## Searching lead-doped crystals for a target substitution energy

I looked for a crystal among 13 lead-doped crystals with a substitution energy of 5.810 eV, give or take 0.300 eV. Each candidate was calculated in turn with PBE in VASP 6.6.1. Earlier calculations already give the distance to the site's neighbours for all candidates. Here they are:

```
candidate  crystal structure                                                               defect  mean distance to neighbours (Å)
TaNbN2                  Pmma                                           Pb-doped, cell of 32 atoms                           2.4411
Au4SnBi                   R3                                           Pb-doped, cell of 24 atoms                           3.3862
InBN2                  P-4m2                                           Pb-doped, cell of 32 atoms                           2.2585
InGaZnO4                 R3m                                           Pb-doped, cell of 28 atoms                           2.1932
AlNiCuAg               F-43m                                           Pb-doped, cell of 32 atoms                           2.7515
In2Ge2O7                C2/m                                           Pb-doped, cell of 33 atoms                           2.4036
LaSbTe                  Cmme  Pb-doped, +0.8% biaxial strain in the (110) plane, cell of 24 atoms                           3.3608
AlGa5As6                P3m1                                           Pb-doped, cell of 36 atoms                           2.7622
HfWN2                  P-6m2                                           Pb-doped, cell of 36 atoms                           2.5246
TaNbWP3                 P3m1                                           Pb-doped, cell of 24 atoms                           2.7212
AgSbTe2                 R-3m                                           Pb-doped, cell of 28 atoms                           3.1802
Y2Pt2BiSb                R3m                                           Pb-doped, cell of 24 atoms                           2.9181
Al3GaO6                   R3                                           Pb-doped, cell of 40 atoms                           2.2896
```

In earlier results for lead-doped crystals, the substitution energy is mostly lower when the distance to the site's neighbours is larger. This trend guides the choice. I began with Pb-doped Al3GaO6 and got 8.023 eV. Since the result is above the target, I picked Pb-doped TaNbWP3, with a larger distance to the site's neighbours of 2.7212 Å. Its result is 5.719 eV. This is the crystal I was looking for, so the search ends here.